At what strain along [001] under uniaxial stress does Nb2O5 (Pmmn) arrive at a band gap of 2.023 eV, give or take 0.020 eV? The search below answers this with AM05 calculations in VASP 6.6.1. These calculations started from structures already relaxed with PBEsol. Because runs can only be performed at -2, -1, 0, +1 and +2 %, the question comes down to choosing among these settings.

At 0 %, the opening run comes out at 2.185 eV.
The result lies above the target. To find out which way to go, a second run is made at -2 %, and it gives 1.973 eV.
The runs at -2 % and 0 % fall on either side of the target, so the next one goes to -1 %, between them, giving 2.085 eV.
Settings -2 % and -1 % sit next to each other in the available range, and the target of 2.023 eV falls between their results. Neither is close enough to count, however. The best that can be offered is -2 %, which gives 1.973 eV, together with a linear estimate of about -1.6 % for where the target would be reached.